The question here is at which biaxial strain in the (001) plane the band gap of GeS2 (P4_2/nmc) reaches 1.85 eV, within 0.01 eV. I answer it with calculations using MS2 in GPAW 26.7.0. Structural relaxation was done beforehand with PBE+D3(BJ). Runs are possible only at the following settings: -4.5, -3, -1.5 and 0 %.

I start at 0 %, which gives 1.62 eV.

The starting point was the extreme setting, and the value it produced was too low. Because no setting lies further out, the remaining candidates are all on one side. Running -3 % gives 1.84 eV. The result is within the tolerance, so no further runs are needed. The search took two runs in total.